The question is at which biaxial strain in the (001) plane the density of HfV2MoN4 (P2/m) reaches 9.11 g/cm³, within 0.02 g/cm³. We answer it with SevenNet-l3i5 calculations in SevenNet. The set of possible runs is limited to -2.4, -1.6, -0.8 and 0 %.

The first run, at 0 %, gives 9.00 g/cm³. The current value is too low. It is known that stretching a crystal usually lowers its density. Following that, the next setting is −1.6 %, with a result of 9.22 g/cm³. A linear estimate from the last two points puts the target near −0.80 %. So we go to −0.8 %, the closest available setting, and get 9.10 g/cm³. That is within the tolerance, so the search ends here, after three runs.